At which strain along [001] under uniaxial stress does the Poisson's ratio of CaSe (rock salt) reach 0.2180, within 0.0007? Calculations with PBEsol in Quantum ESPRESSO 7.5 answer this. We can compute the crystal only at 0, +1, +2 and +3 %.

Starting at 0 %, we get 0.2268.

The search starts at an extreme setting, and the value there is too high. That leaves only one direction to go. Setting +1 % comes next and yields 0.2235.

A straight line through the last two runs reaches the target at about +2.7 %. The nearest available setting is +3 %, and it gives 0.2166.

With +1 % and +3 % on either side of the target, we choose +2 % between them and obtain 0.2202.

The target of 0.2180 lies between the results for +2 % and +3 %, two neighbouring settings, yet neither result falls within the tolerance. The closer one is +3 %, with 0.2166. A straight line between the two results reaches the target at about +2.6 %.